### Matching a given Young's modulus among crystals of space group Cm

Calculations with PET-OMAD-S in UPET are used to identify, among 9 crystals of space group Cm, a crystal with a Young's modulus of 170.42 GPa, within 5.00 GPa. Candidates are taken one at a time. Earlier calculations give the following values of mean nearest-neighbour distance for the candidates.

| candidate | mean nearest-neighbour distance (Å) |
|---|---|
| Mg5HgSe2S4 | 2.4752 |
| Al2Ga3As2P3 | 2.3765 |
| ZnHg3Te2S2 | 2.5250 |
| Tl2Bi2Te3Se | 3.0880 |
| B4P3N | 1.7792 |
| Zn2Cd2HgSeS4 | 2.4145 |
| Ga4In2As3P3 | 2.4255 |
| ScAl2In3N6 | 1.9853 |
| ZnCd2Hg2S5 | 2.4467 |

Previous results for crystals of space group Cm show mean nearest-neighbour distance and Young's modulus varying in opposite directions in most cases, those with a larger mean nearest-neighbour distance having a lower Young's modulus. This was used to direct the search.

The first candidate is B4P3N, with a calculated Young's modulus of 345.94 GPa. Since the result is too high, Ga4In2As3P3 is chosen next for its larger mean nearest-neighbour distance of 2.4255 Å. Its calculated value is 89.36 GPa. A linear estimate from the last two results places the target near a mean nearest-neighbour distance of 2.2213 Å. The closest remaining candidate is Al2Ga3As2P3 (2.3765 Å), which gives 102.80 GPa. Since the result is too low, ScAl2In3N6 is chosen next for its smaller mean nearest-neighbour distance of 1.9853 Å. Its calculated value is 161.13 GPa. The search ended without a result. On the evidence of the computed values and the rule that guided the selection, the sought crystal would have a mean nearest-neighbour distance between 1.7792 Å and 1.9853 Å, but none of the remaining untried candidates falls within that range. The closest value obtained was that of ScAl2In3N6, at 161.13 GPa.